## Screening of crystals of space group R-3c that contain oxygen for a target density

The task was to find which of 10 crystals of space group R-3c that contain oxygen has a density of 5.299 g/cm³, within 0.200 g/cm³. The density was calculated for one candidate at a time with PBE in VASP. The mean atomic mass of each candidate was already known and is listed below.

| candidate | mean atomic mass (u) |
|---|---|
| ZnCO3 | 25 |
| ScBO3 | 21 |
| NaSr3BiO6 | 54 |
| ScInO3 | 42 |
| TaCuO3 | 58 |
| BaMgC2O6 | 28 |
| Y2O3 | 45 |
| GdGaO3 | 55 |
| YTiO3 | 37 |
| Na3AuO2 | 50 |

Previous results for crystals of space group R-3c that contain oxygen had shown that a higher mean atomic mass was mostly accompanied by a higher density, and the next pick was based on this.

GdGaO3 was calculated first. Its density came out at 7.887 g/cm³. To bring the value down, a lower mean atomic mass was needed. YTiO3, at 37 u, was calculated and returned 5.213 g/cm³. The search ended with YTiO3, whose result of 5.213 g/cm³ met the target. It required two runs in all.